# Finding a target density among crystals that contain phosphorus

Among 8 crystals that contain phosphorus, we looked for one with a density of 4.077 g/cm³, within 0.200 g/cm³. The density was calculated with PBE+D2 in Quantum ESPRESSO, candidate by candidate. For each candidate, the mean atomic mass was known in advance. The table gives it.

```
candidate	mean atomic mass (u)
GaIn2AsP2 (Imm2)	72.7
MoP (WC type)	63.5
BP (Fmm2)	20.9
Co2PI (P-6m2)	68.9
Sr2InPO6 (Fm-3m)	41.7
GaP (wurtzite)	50.3
Al3As2P (P3m1)	43.6
Ni2PI (P-6m2)	68.8
```

For crystals that contain phosphorus, earlier data linked mean atomic mass and density. A higher mean atomic mass mostly came with a higher density. That guided which candidate we tried. A first calculation on Co2PI gave a density of 7.432 g/cm³. This was too high. We picked Al3As2P, with a lower mean atomic mass of 43.6 u. The result was 3.341 g/cm³. A linear estimate placed the target at a mean atomic mass of about 48.2 u. Among the remaining crystals, GaP was closest at 50.3 u. It came out at 4.212 g/cm³. The crystal matched the target. We stopped here.